Calculations with r2SCAN+D3(BJ) in VASP were used to find the strain along [1-100] under uniaxial stress that brings the volume per atom of PI3 (R-3) to 39.31 Å³ within 0.02 Å³. Within this data set, the setting takes the values -1.5, -1, -0.5 and 0 % only.

A first run was made at 0 %. It gives 39.60 Å³. The value obtained so far is too high, and stretching a crystal usually gives it more volume. The search therefore moved to -1 %, where the result is 39.40 Å³. Drawing a straight line through the last two points places the target at about -1.45 %. The run at -1.5 %, the nearest available setting, gives 39.30 Å³. This meets the target: -1.5 %, with 39.30 Å³, after three runs.